**Target elastic constant C12 of HfSiO4 (I4_1/amd): determination of the pressure**

Calculations with PBEsol in Quantum ESPRESSO determine the pressure at which the elastic constant C12 of HfSiO4 (I4_1/amd) comes to 74.2 GPa, within 2.0 GPa. Settings other than 0, 3, 6 and 12 GPa are not available.

The first run, at 6 GPa, gives 89.5 GPa. This is too high, and one run does not show which way to go, so a second run follows at 3 GPa. It gives 80.0 GPa. The last two runs, joined by a straight line, reach the target at about 1.2 GPa. The run at 0 GPa, the nearest setting, yields 70.4 GPa. Between the neighbouring settings 0 GPa and 3 GPa, the results pass the target 74.2 GPa without either coming within the tolerance. Setting 0 GPa comes closest, with 70.4 GPa. By linear interpolation the target would be reached at about 1.2 GPa.